Among 12 crystals of three elements, one with a minimum direct gap of 3.765 eV ± 0.200 eV is sought. Each candidate is calculated in turn, using PBE0 in VASP. All crystal structures come from a prior relaxation with PBE+D3(BJ). Candidates and their known mean atomic mass:

```
candidate	structure	mean atomic mass (u)
Br2Cl3F3	Cm	40
NiPS3	C2/m	37
Ga3InS4	P3m1	57
MoSeS	R3m	69
NaBBr4	Cmcm	59
ScAuI4	C2/m	125
Mg2SbBr	R3m	63
GaIn3Te4	P3m1	116
LiHO	Cmcm	8
Mg3H4O5	P-3m1	13
Al2TeSe	R3m	65
LiGaBr4	Cmmm	66
```

For crystals of three elements, earlier results indicate that minimum direct gaps mostly fall as mean atomic masses rise. Candidates are chosen accordingly.

First candidate: Al2TeSe. Its minimum direct gap is 2.719 eV.

That is too low. Next comes a crystal with a lower mean atomic mass: Br2Cl3F3, at 40 u. It gives 3.753 eV.

This crystal is the one sought. Search complete.